## Identification of a crystal with a target elastic constant C44 among crystals that contain carbon

For a set of 12 crystals that contain carbon, a candidate with an elastic constant C44 of 66.0 GPa, within 4.0 GPa, was sought. The calculations were performed with VASP and PBE, one candidate at a time. Below, the formation energy known from earlier calculations is tabulated for each of the candidates.

| candidate | formation energy (eV/atom) |
|---|---|
| Co3PbC (Pm-3m) | 0.24 |
| HfTi2C3 (I4/mmm) | −0.88 |
| Sc3GaC (Pm-3m) | −0.70 |
| HfTa2C3 (I4/mmm) | −0.78 |
| HfTiC2 (P4/mmm) | −0.89 |
| Cr2CN (P4/mmm) | −0.13 |
| TiAlC2 (R-3m) | −0.13 |
| Zr5CN4 (I4/mmm) | −1.61 |
| Ta3MoC4 (Pm-3m) | −0.45 |
| Zr4C3N (Pm-3m) | −1.18 |
| ScRu3C (Pm-3m) | −0.30 |
| GaFe3C (Pm-3m) | −0.09 |

For crystals that contain carbon, earlier results indicate that the elastic constant C44 is mostly lower when the formation energy is higher. This relation was applied in selecting the candidates. For HfTiC2, the first candidate, the elastic constant C44 was calculated as 165.6 GPa. The result lay above the target. Accordingly, a candidate with a higher formation energy was selected, namely Co3PbC (0.24 eV/atom), which gave 66.6 GPa. Since this result lies within the tolerance, the search was concluded with this crystal.